A series of PBE calculations with the unnamed code was used to identify the biaxial strain in the plane normal to [001] at which the minimum direct gap of BaTiO3 (P4mm) comes to 2.54 eV, within 0.01 eV. Calculations are available only at the following settings: -2.04, -1.4, -1.04 and 0 %.

The first run, at 0 %, gives 2.39 eV.

The first run used the extreme setting and returned a value that was too low. This left settings on a single side of it, of which -1.4 % was tried next. The result was 2.54 eV.

This lies within the tolerance of the target value, and the search therefore stops here.